Here is the search for a net spin moment per atom of 1.872 μB, within 0.010 μB, among 8 crystals of the Cu3Au type. The net spin moment per atom was calculated for one candidate at a time, with PW91 in SIESTA. The candidates' mean nearest-neighbour distances, from calculations done earlier, are set out in this table:

| candidate | mean nearest-neighbour distance (Å) |
|---|---|
| MnPd3 | 2.78 |
| MnZn3 | 2.66 |
| FePd3 | 2.75 |
| Mn3Si | 2.54 |
| FeCo3 | 2.51 |
| MnNi3 | 2.52 |
| FePt3 | 2.77 |
| MnPt3 | 2.78 |

I chose candidates with one trend in mind: in earlier results for crystals of the Cu3Au type, those with a larger mean nearest-neighbour distance tend to have a smaller net spin moment per atom.

First up was FePd3, at 1.062 μB.

The value falls short, which calls for a smaller mean nearest-neighbour distance. FeCo3, with 2.51 Å, gave 1.876 μB.

This crystal fits the target, so no further candidates needed checking.